### Candidates among crystals of space group P4/mmm for a wanted net spin moment per atom

The target was a net spin moment per atom of 1.70 μB, within 0.07 μB. The candidates were 15 crystals of space group P4/mmm. I calculated one at a time, with revTPSS in VASP. Before these runs, the structures were relaxed with a different method, PBE. From earlier calculations, the candidates have the following densities of states near the Fermi level.

```
candidate	DOS within 0.2 eV of the Fermi level (states/eV per atom)
InFePd6	0.7
FeCo2SnC	0.5
Mn2ZnCd	0.8
Mn2ZnAu	0.5
Mn2ZnPd	0.5
Mn2ZnCu	0.8
ZrCrN2	0.4
TiCrN2	0.3
Mn2ZnAg	0.9
Ba2TaFeO6	0.2
Al2CoPt	0.3
Ba2TaRuO6	0.2
Fe3Ni2	0.6
ZrRuPb2O6	0.3
Fe2CoSi	0.7
```

Among crystals of space group P4/mmm, a higher density of states near the Fermi level mostly goes with a larger net spin moment per atom. That guides the choice here. I started with Mn2ZnAg, which gave 1.81 μB. Too high. Next was Mn2ZnCd, with a lower density of states near the Fermi level of 0.8 states/eV per atom. The result was 1.69 μB. This one fits, so I stopped here.